This section searches 11 crystals of the CsCl type for a maximum zone-centre phonon frequency without LO shift of 210 cm⁻¹, with a tolerance of 7 cm⁻¹. We compute the maximum zone-centre phonon frequency without LO shift of one candidate after another with PBEsol in VASP 6.6.1.

For each candidate, the volume per atom is already known from previous calculations. The table collects these values.

| candidate | volume per atom (Å³) |
|---|---|
| TiRh | 14.46 |
| ScPt | 17.36 |
| NiSi | 11.04 |
| ZnPt | 13.98 |
| TlI | 35.36 |
| GaNi | 11.86 |
| TlBr | 29.99 |
| TaCu | 14.65 |
| ZrIn | 21.53 |
| KBr | 30.49 |
| TlCl | 26.73 |

The choice of the next candidate follows a trend seen in earlier results for crystals of the CsCl type: a larger volume per atom mostly comes with a lower maximum zone-centre phonon frequency without LO shift. The search starts with TlI. Its maximum zone-centre phonon frequency without LO shift is 33 cm⁻¹. We are below the target and move to TiRh, whose volume per atom of 14.46 Å³ is smaller. This gives 194 cm⁻¹. From a linear estimate through the last two points, the target requires a volume per atom near 12.38 Å³. The nearest remaining candidate is GaNi, at 11.86 Å³, which gives 214 cm⁻¹. This is the crystal the search looks for, and the search ends after three runs.